At which pressure does the density of Si6GeC5 (P3m1) reach 3.52 g/cm³, within 0.01 g/cm³? To answer this, calculations with rev-vdW-DF2 in VASP 6.6.1 are run at several settings. In answering it, we can draw only on calculations at 0, 1.5, 3 and 4.5 GPa, the settings at which runs are possible.

The search opens with a run at 0 GPa, and the result is 3.40 g/cm³.

The result up to this point is too low. It is known that pressure raises the density, so the setting has to be shifted accordingly, and with 3 GPa the calculation gives 3.48 g/cm³.

The linear estimate based on the two most recent runs is about 4.5 GPa. Since 4.5 GPa is the nearest setting available, we calculate there and find 3.51 g/cm³.

With this result inside the tolerance, the search stops, having taken three runs in total.